## Locating a prescribed band gap within crystals that contain scandium

There are 9 crystals that contain scandium to choose from. We look for one with a band gap of 1.1 eV, within 0.1 eV, calculating one candidate at a time with revPBE in SIESTA 5.4.2. The table below lists the formation energy of each candidate, as known from earlier calculations.

```
candidate  structure  formation energy (eV/atom)
Sc2AlN3       Cmc2_1                     -1.6483
Sc3InN4         R-3m                     -1.4050
ScN         P6_3/mmc                     -1.9064
ScTaO4        Cmc2_1                     -3.0852
MgSc2C2        P-3m1                     -0.1706
Sc2GaN3       Cmc2_1                     -1.3091
ScCd2Ru      Heusler                      0.0154
Li2ScAlO4      P-3m1                     -2.5396
ScAlN2          P3m1                     -1.5325
```

Among crystals that contain scandium, a higher formation energy has in earlier results mostly gone together with a smaller band gap. The search draws on this tendency.

The search starts with ScCd2Ru. The result is 0.0 eV. The value lies below the target. A lower formation energy is called for, and Sc2GaN3, at -1.3091 eV/atom, gives 1.1 eV. The result falls within the tolerance around the target. This crystal is therefore the one looked for, found after two runs.